NiPt2Ru (P4/mmm), volume per atom. Want 14.01 Å³, within 0.01 Å³. Will scan strain along [110] under uniaxial stress. PBE calculations in SIESTA. Settings are limited to -3.6, -2.4, -1.2 and 0 %. Other values cannot be run.

At 0 % the value is 14.07 Å³.

So far the value is too high. We know that stretching a crystal usually gives it more volume. That points to -1.2 %, which gives 14.00 Å³.

Target met. -1.2 % gives 14.00 Å³. Total: two runs.

Interpolating between runs, exactly 14.01 Å³ would come at about -1.03 %.